The strain along [0001] under uniaxial stress giving a density of 5.21 g/cm³ ± 0.01 g/cm³ for TiNbAlC (P-3m1) is sought. Runs are made with r2SCAN in VASP. The available settings are limited to 0, +1.2, +2.4 and +3.6 %.

A first run at +2.4 % gives 5.17 g/cm³.

Because stretching a crystal usually lowers its density, and the value obtained so far is too low, the search was moved to 0 %. This run gave 5.25 g/cm³.

The linear estimate is about +1.2 %. Nearest setting: +1.2 %. Result: 5.21 g/cm³.

This falls within the tolerance, so no further settings were tried.